We used Quantum ESPRESSO with PBE to work out which strain along [001] under uniaxial stress gave Zr2N2O (P1) a density of 5.826 g/cm³, allowing 0.007 g/cm³ either way. Only the settings -4.5, -3, -1.5 and 0 % are admissible for the calculations.

We opened with a run at -4.5 %. It returned 5.923 g/cm³.

At this point the value was too high. We knew that stretching a crystal usually lowers its density, so we moved to -1.5 %, which gave 5.828 g/cm³. That fell inside the tolerance, and we were done after two runs.